This search aimed to find the pressure that brings the density of Cu3SeO2 (P-6m2) to 6.521 g/cm³, within 0.020 g/cm³. All runs used PBEsol in VASP 6.6.1. The possible settings were 0, 2.5, 5 and 7.5 GPa, and runs were restricted to these.

We started at 2.5 GPa, which gave 6.394 g/cm³. Because pressure raises the density and the last result was too low, the next setting followed directly: 5 GPa. Its run gave 6.521 g/cm³. It lay within the tolerance, and the search stopped there.